**Searching crystals of four elements for a target minimum direct gap**

One candidate at a time, calculations with r2SCAN+rVV10 in VASP 6.6.1 determine the minimum direct gap until one of 10 crystals of four elements gives 1.00 eV within 0.05 eV. The crystal structures come from an earlier relaxation with a different method, r2SCAN+D3(BJ).

Each candidate comes with a known mean atomic mass, given below.

| candidate | mean atomic mass (u) |
|---|---|
| SnBiPS6 (R3) | 61 |
| BiSb3Te5Se (R3m) | 129 |
| W2TeSe2S (Cm) | 114 |
| TiP2O6F2 (P-3m1) | 22 |
| In8Te4Se3S (P3m1) | 106 |
| W2Mo2Se7S (Pm) | 95 |
| Al6Te2Se3S (Cm) | 57 |
| WMoSe2S2 (P3m1) | 84 |
| VReMo2S8 (Imm2) | 57 |
| Zn2SiGeSe6 (R3) | 71 |

Among crystals of four elements, a higher mean atomic mass mostly goes with a smaller minimum direct gap, according to earlier results. The search uses this to choose candidates.

The search starts with Zn2SiGeSe6, whose minimum direct gap comes out at 0.71 eV. The value is too low, so Al6Te2Se3S, with a lower mean atomic mass of 57 u, comes next and gives 1.51 eV. The last two results, joined by a straight line, point to a mean atomic mass of about 66 u. SnBiPS6 (61 u) lies nearest and gives 1.01 eV. The search ends here, after three runs, with this crystal as the answer.